### Finding the biaxial strain in the (110) plane that gives YGaN2 (P-4m2) a target mean nearest-neighbour distance

The question here is at which biaxial strain in the (110) plane the mean nearest-neighbour distance of YGaN2 (P-4m2) reaches 2.0627 Å, within 0.0005 Å, and we answer it with PET-MAD-S 1.6 calculations in UPET. Runs are only possible at the following settings: -0.75, 0, +0.75 and +1.5 %.

The first run, at 0 %, gives 2.0658 Å. Our current value is too high. Physics points the way here: stretching a crystal usually moves its atoms apart. Following that, we moved to -0.75 % and obtained 2.0625 Å. That is close enough to the target of 2.0627 Å, and no further runs are needed. If we interpolate between the runs, the value would be exactly 2.0627 Å at roughly -0.705 %.